I looked for a crystal among 9 crystals of three elements with a maximum zone-centre phonon frequency without LO shift of 115.42 cm⁻¹, give or take 10.00 cm⁻¹. Each candidate was calculated in turn with PBE in the unnamed code. The table below gives the mean nearest-neighbour distance of each candidate, taken from earlier calculations.

| candidate | structure | mean nearest-neighbour distance (Å) |
|---|---|---|
| Zr3NbO8 | Pmm2 | 2.06 |
| Mg3Te2Se | P3m1 | 2.70 |
| GaInSb2 | C2/m | 2.95 |
| Ag3IBr2 | P-3m1 | 2.96 |
| CaMnSe2 | I4_1/amd | 2.80 |
| Ni6Sn2P | P-62m | 2.34 |
| Ge2SnPb | R3m | 2.72 |
| MnHgS2 | P-4m2 | 2.47 |
| Li2CdPt | F-43m | 2.76 |

Earlier results for crystals of three elements show that those with a larger mean nearest-neighbour distance mostly have a lower maximum zone-centre phonon frequency without LO shift. I used this to guide the choice.

The search starts at Ni6Sn2P, whose maximum zone-centre phonon frequency without LO shift is 396.85 cm⁻¹. Too high. I moved to Li2CdPt, whose mean nearest-neighbour distance is larger at 2.76 Å, and got 348.82 cm⁻¹. Above the target, so I went to a larger mean nearest-neighbour distance. Ag3IBr2 (2.96 Å) gives 114.89 cm⁻¹. This is the crystal I was looking for, so the search ends here.